# Finding the pressure that gives Al2Cu9Ru (P-3m1) a chosen lattice parameter a

Suppose we need the lattice parameter a of Al2Cu9Ru (P-3m1) to be 4.0423 Å, to within 0.0040 Å. At which pressure does that happen? Calculations with PBEsol in VASP can tell us. In this tutorial, the only settings we can run are 0, 2.5, 5, 7.5 and 10 GPa.

To begin, a run at 0 GPa yields 4.0817 Å.

So far the value is too high. Since pressure usually shortens the lattice parameters, the next setting should lie on the side this points to, so we try 5 GPa. It gives 4.0432 Å. That is within the tolerance of the target, so the search is finished.